Biaxial strain in the (010) plane required for a target minimum direct gap in Si3GeO8 (Cmmm)

Calculations with PBE in the unnamed code determine the biaxial strain in the (010) plane at which the minimum direct gap of Si3GeO8 (Cmmm) comes to 4.190 eV, within 0.070 eV. The available settings are limited to -3, -1.5, 0, +1.5 and +3 %.

Starting at −1.5 % gives a value of 3.904 eV. With the result too low and only one run so far, a second is made at +1.5 %: 3.225 eV.

A straight line through the last two runs reaches the target at about −2.8 %. The nearest available setting, −3 %, gives 4.230 eV. The target of 4.190 eV is met within the tolerance, and the search is complete.

The following table gives every run described above, in order of execution.

| strain (%) | minimum direct gap (eV) |
|---|---|
| −1.5 | 3.904 |
| 1.5 | 3.225 |
| −3 | 4.230 |